### Ru (fcc): share of Ru replaced by Fe required for a specified mean nearest-neighbour distance

The task is to find the share of Ru replaced by Fe at which the mean nearest-neighbour distance of Ru (fcc) reaches 2.449 Å, within 0.010 Å. Each run is a PET-OMat-S calculation in UPET. The workflow accepts 0, 25, 50, 75 and 100 % as settings and no others.

At 50 %, the first run yields 2.577 Å. The value is above the target, and the direction is not yet known. A second run is made at 0 %, giving 2.694 Å. The result moved away from the target, so the search turns to 100 %, on the other side. It gives 2.444 Å. The result matches the target 2.449 Å within the tolerance, so no further runs are needed.